PBE calculations in the unnamed code are used to find, among 9 crystals of two elements, one with a density of 7.0 g/cm³. A result within 0.4 g/cm³ counts as a match. Candidates are calculated one by one. Each candidate is listed below with its mean atomic mass, which is already known.

```
candidate	mean atomic mass (u)
SnC2 (Pnnm)	48
TaRu2 (P6/mmm)	128
CeO2 (Imm2)	57
SnSe2 (P-3m1)	92
Sn4C (P-3m1)	97
Li2S (antifluorite)	15
ZrH5 (Cm)	16
Rh5Ir (P-62m)	118
BiTe (WC type)	168
```

The choice is guided by earlier results for crystals of two elements. In these, a higher mean atomic mass mostly comes with a higher density.

ZrH5 is calculated first. It gives 4.0 g/cm³. The result is below the target. The next candidate should have a higher mean atomic mass. CeO2, at 57 u, gives 7.0 g/cm³. The search ends with this crystal, after two runs. Its result is within the tolerance.